Finding the biaxial strain in the (0001) plane that gives NaNbN2 (R-3m) a wanted band gap

At which biaxial strain in the (0001) plane does the band gap of NaNbN2 (R-3m) reach 1.07 eV, within 0.01 eV? This is answered with PBEsol calculations in VASP. The available settings are 0, +1, +2 and +3 %. Runs at other values are not possible.

A first calculation at 0 % gives 1.00 eV. Next run: +2 %, which gives 1.11 eV. It was chosen because the first run used a setting at one end of the range and gave too low a value, so all remaining candidates lie on one side. A linear estimate through the two latest runs points to about +1.3 %. Taking the nearest setting, +1 %, we obtain 1.06 eV. The result falls within the tolerance. No further runs are needed.